Which of 10 crystals of three elements has an effective hole mass of 1.01 mₑ, to within 0.05 mₑ? Candidates are calculated one after another with PBEsol in VASP 6.6.1.

Previous calculations give the following values of the minimum direct gap for the candidates.

```
candidate                  minimum direct gap (eV)
TiSnO3 (cubic perovskite)                     1.02
Al2GaAs3 (Cc)                                 1.39
ScNbO4 (P-4m2)                                2.18
Zr3Si2O10 (C2/m)                              2.92
Zn3BeO4 (P3m1)                                1.23
Ga5As3P2 (R3m)                                0.83
NaNbS2 (P6_3/mmc)                             1.41
Li2SiO3 (Cmc2_1)                              5.46
AlInS3 (R32)                                  1.71
ZnGeO2 (Pmc2_1)                               2.14
```

Earlier results for crystals of three elements show that those with a larger minimum direct gap mostly have a larger effective hole mass. This trend guides the choice of the next candidate.

The first candidate is Zr3Si2O10, whose effective hole mass comes out as 1.48 mₑ.

Too high, so ZnGeO2 is tried next, with a smaller minimum direct gap of 2.14 eV. Its result is 1.03 mₑ.

With this result inside the tolerance, the crystal sought has been found after two runs.